Films that contain nitrogen: screening for a given electron affinity

The question is which of 12 films that contain nitrogen has an electron affinity of 2.5 eV, within 0.1 eV. I calculated candidates one at a time using PW91 in GPAW. Before these calculations, the structures had been relaxed with PBEsol. From earlier calculations I have the band gap for every candidate:

```
candidate	crystal structure	film	band gap (eV)
AlIn5N6(10-10)	P31m	5.2 Å	0.3
Ge3N4(0001)	P6_3/m	7.7 Å	0.9
In2PN(110)	–	8 Å, N at the surface	0.2
Si3N4(0001)	P6_3/m	5.8 Å	2.4
Sc5Al3In2N10(11-20)	–	8 Å, In at the surface	0.3
TaNO(100)	C2/m	18.6 Å	2.2
AlBN2(11-20)	P3m1	7.1 Å	2.5
ScAlGaN3(110)	I4mm	8.6 Å	1.6
Ga3As2N(100)	Imm2	3.7 Å	2.0
BN(110)	zinc blende	3.8 Å	0.5
ScGaN2(11-20)	P3m1	5.0 Å	1.6
Ga2InN3(110)	Cmc2_1	9.9 Å	1.1
```

For films that contain nitrogen, earlier results point to a pattern: a larger band gap usually comes with a smaller electron affinity. That is what I went by here.

I began with In2PN(110) and got 4.7 eV.

Too high. I moved to Ga3As2N(100), whose band gap is larger at 2.0 eV, and got 3.3 eV.

To bring the value down I chose AlBN2(11-20), with a larger band gap (2.5 eV). It gives 2.5 eV.

That matches the target of 2.5 eV within the tolerance, so this crystal is the one, found after three runs.